### Which biaxial strain in the (110) plane gives Ti5C2N3 (I4/mmm) the wanted volume per atom

I looked for the biaxial strain in the (110) plane that brings the volume per atom of Ti5C2N3 (I4/mmm) to 9.968 Å³, within 0.020 Å³, using PET-MAD-S 1.6 in UPET 0.3.1 and trying one setting after another. Runs are possible only at -1, -0.5, 0, +0.5 and +1 %, so that is the set of settings to choose from.

The first setting was 0 %, with a result of 9.821 Å³. Since the value was too low and stretching a crystal usually gives it more volume, the sensible next step was +0.5 %. It gave 9.899 Å³. A straight line through the last two runs reaches the target at about +0.94 %, and the nearest setting available is +1 %, which gave 9.977 Å³. Since this lies within the tolerance, the search was complete after three runs.